Adjustment of share of In replaced by Al to reach a target transverse speed of sound in In2PO5 (P-1)

The search concerns In2PO5 (P-1) and asks which share of In replaced by Al brings its transverse speed of sound to 4.20 km/s, within 0.04 km/s. The answer is obtained from SevenNet-l3i5+D3(BJ) calculations in SevenNet 0.13.0. Calculations are available only at 25, 50, 75 and 100 %.

Starting at 50 %, the calculation gives 3.03 km/s.

The value lies below the target, but with only one point the direction in which to proceed is undetermined. A run at 100 % gives 4.18 km/s.

This is within the tolerance of the target, and the search ends here.